Which of the crystals that contain oxygen has the wanted density

Using PBE in Quantum ESPRESSO, we calculate the density of 14 crystals that contain oxygen one by one until a value of 7.16 g/cm³, within 0.20 g/cm³, is found. The known values of the mean atomic mass for all candidates are collected in the table below.

| candidate | mean atomic mass (u) |
|---|---|
| Sr2TiSnO6 (P4/mmm) | 43.78 |
| CsHf2InO6 (P4/mmm) | 70.07 |
| Li2PbO2 (C2/c) | 50.62 |
| LiIO3 (P6_3) | 36.37 |
| TiSe2O6 (P2_1/c) | 33.53 |
| Sr2ScTaO6 (Pmm2) | 49.71 |
| ScInCu2O4 (P2/m) | 43.86 |
| SrCaAl2O6 (P4/mmm) | 27.77 |
| TiSiCO6 (P2) | 20.44 |
| Ta2Zn2O7 (C2/m) | 54.97 |
| Sr2HfTiO6 (Amm2) | 49.76 |
| TiIr2RuO8 (Pmmm) | 55.11 |
| SrYCuAgO5 (P4mm) | 47.55 |
| NaInW2O8 (I-4) | 52.79 |

Earlier results for crystals that contain oxygen show that those with a higher mean atomic mass mostly have a higher density. We use this to guide the choice among the candidates.

Our first calculation is for LiIO3, and the result is 4.32 g/cm³.

We are below the target, so a crystal with a higher mean atomic mass comes next. For TiIr2RuO8, with 55.11 u, the value is 8.45 g/cm³.

The linear estimate from the last two results is a mean atomic mass of about 49.26 u. Among the remaining crystals, Sr2ScTaO6, with 49.71 u, is nearest, and its value is 6.06 g/cm³.

A straight line through the last two results puts the target at a mean atomic mass of about 52.20 u. Of the candidates left, NaInW2O8 comes nearest, at 52.79 u, and it gives 7.03 g/cm³.

This is close enough to the target of 7.16 g/cm³, so this is the crystal we set out to find.